We have 11 films with (110) faces and want the one whose electron affinity is 4.452 eV, give or take 0.100 eV. Each candidate is calculated separately with HSE06@PBE in GPAW. Before these calculations, the structures had been relaxed with a different method, r2SCAN. The band gap of every candidate is available from previous calculations, listed below.

| candidate | crystal structure | film | band gap (eV) |
|---|---|---|---|
| Li4HN(110) | I4_1/a | 5.1 Å | 2.6 |
| Sr2SeS(110) | P4/mmm | 9.3 Å | 3.5 |
| Cd3SeS2(110) | Cmc2_1 | 12.6 Å | 2.3 |
| Pb2TeSe(110) | P4mm | 12.7 Å | 1.2 |
| AgInTe2(110) | I-42d | 6.8 Å | 1.6 |
| Cs2IBr(110) | P4/mmm | 12.4 Å | 4.6 |
| GaAs(110) | zinc blende | 6.0 Å | 0.9 |
| NaNO2(110) | Imm2 | 14.8 Å | 4.4 |
| TaRhO4(110) | I4_1md | 7.1 Å | 2.1 |
| SnC(110) | zinc blende | 5.4 Å, H-capped | 3.1 |
| TlI(110) | CsCl type | 8.9 Å | 2.3 |

Among films with (110) faces, a larger band gap has mostly gone together with a smaller electron affinity in earlier results, and we can use that to pick candidates.

1. First up is Sr2SeS(110), with an electron affinity of 1.706 eV.
2. Too low. A smaller band gap should help, so Pb2TeSe(110) is next, with a band gap of 1.2 eV, and it gives 3.560 eV.
3. We are below the target, so I chose GaAs(110), which has a smaller band gap (0.9 eV). The calculation gives 4.517 eV.

So this crystal is the one, found after three runs.